Target minimum direct gap: 5.52 eV, within 0.10 eV. Candidates: 11 crystals of space group P2_1/c. Calculated one by one, r2SCAN, the unnamed code. Crystal structures: relaxed with PBEsol first. The values here were calculated on those. Table of candidates with their known mean atomic mass:

| candidate | mean atomic mass (u) |
|---|---|
| ZrS2 | 51.78 |
| HfO2 | 70.16 |
| TiO2 | 26.62 |
| HfSe2 | 112.14 |
| SrTiGeO5 | 36.01 |
| FeAsS | 54.28 |
| MgSiO3 | 20.08 |
| TiSnPb2O6 | 67.70 |
| ZrO2 | 41.07 |
| GeTe2O6 | 47.09 |
| ZrSe2 | 83.06 |

Among crystals of space group P2_1/c, earlier results link a higher mean atomic mass to a smaller minimum direct gap in most cases. The choice follows this.

Started with HfSe2. Got 1.15 eV.

Under target, so lower mean atomic mass next. Candidate ZrO2, mean atomic mass 41.07 u. Result: 4.21 eV.

Too low a result points to a lower mean atomic mass, and MgSiO3, at 20.08 u, is calculated next, yielding 5.55 eV.

This is the crystal we were looking for. The search ends.